We sought the strain along [100] under uniaxial stress at which the minimum direct gap of SiGeO4 (Cmmm) reaches 2.62 eV, within 0.01 eV. The minimum direct gap was calculated with PBEsol in SIESTA. Only -1.5, -0.75, 0, +0.75 and +1.5 % are available as settings for the runs.

We started at 0 %. This gives 2.55 eV. This is too low. To find the direction, we made a second run at -1.5 %, which gives 2.62 eV. This meets the target within the tolerance. The search required two runs.